The question is which of 9 crystals that contain gold reaches a maximum atomic spin moment of 6.7 μB, to within 0.1 μB. Each candidate is calculated separately with PBE+U, using VASP 6.6.1. The following table gives the volume per atom of the candidates, taken from earlier calculations.

\begin{tabular}{lr}
\hline
candidate & volume per atom (Å³) \\
\hline
EuAuSiGe2 (Cmmm) & 22.0 \\
Gd3Ni2Au (Pnma) & 22.2 \\
FeAu2F8 (P2\_1/c) & 15.9 \\
V2FeAuO8 (P2\_1/m) & 12.2 \\
GdAu2Sb2 (P2\_1/m) & 25.2 \\
Ba4CrAuO6 (Cmcm) & 19.3 \\
MnAg4AuO5 (Cmcm) & 14.8 \\
Gd3Au3As4 (I-43d) & 22.3 \\
EuNi2Au4 (C2/c) & 18.1 \\
\hline
\end{tabular}

The choice is guided by earlier results for crystals that contain gold. In these, the crystals with a larger volume per atom mostly also have a larger maximum atomic spin moment. Starting with GdAu2Sb2, we obtain 6.9 μB. The value exceeds the target, so a crystal with a smaller volume per atom comes next. For Gd3Au3As4, with 22.3 Å³, the result is 6.9 μB. To lower the result, we choose a smaller volume per atom. The candidate EuAuSiGe2 (22.0 Å³) gives 6.7 μB. The value is within the tolerance. This crystal is therefore the one sought, and the search ends after three runs.